Searching among crystals that contain nitrogen for a given density

Which of 15 crystals that contain nitrogen has a density of 6.14 g/cm³, within 0.30 g/cm³? We calculate the density for one candidate at a time, using PBE in CP2K. The table below gives the mean atomic mass of each candidate, which is known in advance.

```
candidate   structure  mean atomic mass (u)
TaWCN             R3m                 97.70
Ti2CN             R3m                 30.44
AlB3P2N2         P3m1                 18.67
ZrMoCN         P4/mmm                 53.30
Ti2N           rutile                 36.58
Ca2AuN        Heusler                 72.78
HfTiN2          P-3m1                 63.59
ScAl6InN8        R-3m                 27.11
ZrHf3C2N2        C2/m                 84.84
ScAlN2          P-6m2                 24.99
AlInBN3          P3m1                 32.44
Lu3InN          Pm-3m                130.75
Zr2Hf4CN5          Cm                 81.54
AlIn4As2N3        R3m                 67.81
Zr3N2             R3m                 60.34
```

Among crystals that contain nitrogen, a higher mean atomic mass has mostly gone with a higher density in earlier results. This helps us decide which candidate to try.

1. The search opens with AlIn4As2N3, whose density turns out to be 5.72 g/cm³.
2. That is too low, so next we pick a crystal with a higher mean atomic mass: Ca2AuN, at 72.78 u. It gives 6.15 g/cm³.

This crystal meets the target of 6.14 g/cm³. The search took two runs.